We determine at what strain along [0001] under uniaxial stress the minimum direct gap of GaBP2 (P3m1) comes to 0.90 eV within a tolerance of 0.01 eV. The calculations are carried out with PBE in VASP 6.6.1. Within the present set of calculations, the setting can take only the values -2, -1, 0, +1 and +2 %, and values in between are not accessible.

A first calculation at 0 % gives a value of 0.96 eV. The result lies above the target. One run alone does not reveal the direction in which to move, so we try +2 % next and obtain 1.05 eV. Drawing a straight line through the two most recent results, we estimate that the target is reached near −1.3 %. We therefore run at −1 %, the closest available setting, and obtain 0.90 eV. The target of 0.90 eV is thus met within the tolerance, which concludes the search.